We search 8 crystals that contain oxygen for one with an effective electron mass of 0.375 mₑ, within 0.006 mₑ, and calculate each candidate in turn with PBEsol in Elk. All structures come from a prior relaxation with r2SCAN.

The table below lists the band gap of each candidate from earlier calculations.

| candidate | band gap (eV) |
|---|---|
| ZrSO (half-Heusler) | 1.1 |
| SrHfO3 (cubic perovskite) | 3.7 |
| ZrGeO4 (Cmmm) | 1.3 |
| SrZrO3 (cubic perovskite) | 3.3 |
| Ca2SO (P4/mmm) | 2.2 |
| La2AlInO6 (R-3) | 4.1 |
| K3AuO (Pm-3m) | 0.5 |
| SrSnO3 (cubic perovskite) | 1.3 |

For crystals that contain oxygen, earlier results link a larger band gap to a larger effective electron mass in most cases, and we pick candidates accordingly.

For La2AlInO6, the first candidate, we get 0.647 mₑ.

This is too high, so we move to a crystal with a smaller band gap: ZrGeO4, with 1.3 eV. It gives 0.372 mₑ.

So this crystal is the one we look for, found after two runs.